For BN (zinc blende), which share of B replaced by In brings the mean nearest-neighbour distance to 1.736 Å? We accept a result within 0.010 Å. Calculations are done with PBEsol, using Quantum ESPRESSO 7.5. Only 0, 25, 50, 75 and 100 % can be used as settings.

The first run is at 75 %. It gives 1.827 Å. That is above the target. A single run cannot tell the direction, so we also try 100 %. It gives 2.155 Å. The value moved away from the target. So we go the other way, to 50 %. This gives 1.774 Å. That moved toward the target but did not reach it. We continue to 25 %, which gives 1.703 Å. Result: no setting works. 25 % and 50 % sit next to each other and bracket 1.736 Å. Neither is close enough. The nearest is 25 % at 1.703 Å. Interpolating linearly between them gives about 37 %.